Screening of crystals that contain carbon for a given density

The search covers 9 crystals that contain carbon. Density is calculated successively with r2SCAN+D3(BJ) in VASP until a value within 0.1 g/cm³ of 3.1 g/cm³ is found.

Mean atomic mass is already known for each candidate:

```
candidate,structure,mean atomic mass (u)
GeC,Imm2,42.32
H2C6S2I2O,P-1,31.38
LiC,Immm,9.48
Te2C,Pnma,89.07
Ag2C2SN2O,Pm,39.48
SeCO,R3m,35.66
Si2GeC,I-42d,35.20
SiC,Cmmm,20.05
TaNbSb2C4,P3m1,70.68
```

In earlier results for crystals that contain carbon, mean atomic mass and density mostly rise together: a higher mean atomic mass means a higher density. This informs which candidate is tried.

For GeC, the first candidate, the calculation gives 4.6 g/cm³.

Since the value is above the target, SiC is chosen for its lower mean atomic mass (20.05 u). Result: 2.3 g/cm³.

Linear estimate from the last two results: mean atomic mass ≈ 27.80 u. Nearest remaining candidate: H2C6S2I2O (31.38 u), result 3.1 g/cm³.

This crystal fits the search, which ends after three runs.